We have 14 crystals of space group P6/mmm, and we want the one whose elastic constant C33 comes to 438.73 GPa, give or take 10.00 GPa. Each candidate gets its own LDA calculation in GPAW 26.7.0.

We start from what earlier calculations tell us about the mean nearest-neighbour distance of each candidate:

| candidate | mean nearest-neighbour distance (Å) |
|---|---|
| Ta | 2.67 |
| Li2Zn | 2.51 |
| YB2 | 2.14 |
| TaB2 | 1.98 |
| Li2Pt | 2.46 |
| LaGa2 | 2.73 |
| Zr | 2.92 |
| WB2 | 1.95 |
| LaCu2 | 2.65 |
| MgB2 | 1.99 |
| Hf | 2.88 |
| ScB2 | 2.02 |
| LuB2 | 2.09 |
| Ti | 2.64 |

To choose the next candidate, we lean on earlier results for crystals of space group P6/mmm, which show that those with a larger mean nearest-neighbour distance mostly have a lower elastic constant C33.

We begin with LaCu2. The calculation gives 85.11 GPa. This is below the target. The next crystal is WB2, whose mean nearest-neighbour distance of 1.95 Å is smaller. It gives 439.08 GPa. This is the one, so we stop the search here.